Which of the crystals that contain beryllium reaches a given lattice thermal conductivity at 300 K

Which of 9 crystals that contain beryllium has a lattice thermal conductivity at 300 K of 58 W/(m K), within 4 W/(m K)? This is answered by calculating the lattice thermal conductivity at 300 K of one candidate at a time, with PET-MAD-S 1.6+D3(BJ) in UPET 0.3.1.

The following table shows the mean atomic mass of all candidates, known in advance.

```json
[
  {"candidate": "Be2SeS (P-4m2)", "mean atomic mass (u)": 32.26},
  {"candidate": "BeSe (zinc blende)", "mean atomic mass (u)": 43.99},
  {"candidate": "Be8SeS7 (F-43m)", "mean atomic mass (u)": 23.47},
  {"candidate": "BeS (zinc blende)", "mean atomic mass (u)": 20.54},
  {"candidate": "Be8Se5S3 (I-4m2)", "mean atomic mass (u)": 35.20},
  {"candidate": "BeTe (R-3m)", "mean atomic mass (u)": 68.31},
  {"candidate": "BeTe (P-3m1)", "mean atomic mass (u)": 68.31},
  {"candidate": "BeS (P-3m1)", "mean atomic mass (u)": 20.54},
  {"candidate": "BeSe (P-3m1)", "mean atomic mass (u)": 43.99}
]
```

Among crystals that contain beryllium, earlier results suggest that the lattice thermal conductivity at 300 K mostly falls as the mean atomic mass rises. The search uses this to choose the next candidate.

Be2SeS is calculated first, with a result of 89 W/(m K). The last result is too high, so a crystal with a higher mean atomic mass is next: BeSe (P-3m1), whose mean atomic mass is 43.99 u. It gives 37 W/(m K). A linear estimate from the last two results places the target near a mean atomic mass of 39.25 u. The closest remaining candidate is Be8Se5S3, at 35.20 u. It gives 61 W/(m K). The result for Be8Se5S3, 61 W/(m K), is within the tolerance, so the search ends here after three runs.